Using VASP with AM05, we calculate the density of states near the Fermi level of one candidate at a time until one of the 9 crystals with the zinc-blende structure comes within 0.02 states/eV per atom of 0.69 states/eV per atom.

The mean atomic mass of all candidates is known beforehand and is given in the table.

```
candidate,mean atomic mass (u)
InGe,93.7
CuSe,71.3
MoC,54.0
RhGe,87.8
PtSi,111.6
GeSn,95.7
GePb,139.9
NbN,53.5
TaC,96.5
```

We can use what is known about crystals with the zinc-blende structure. In earlier results, those with a higher mean atomic mass mostly had a lower density of states near the Fermi level, and we choose the next candidate accordingly.

Our first calculation is for TaC, with a result of 0.36 states/eV per atom.

Too low. We therefore choose MoC, with a lower mean atomic mass of 54.0 u, and obtain 0.59 states/eV per atom.

Since we are below the target, we move to a lower mean atomic mass. The candidate is NbN (53.5 u), and it gives 0.69 states/eV per atom.

This result agrees with 0.69 states/eV per atom within the tolerance, and the search ends with this crystal after three runs.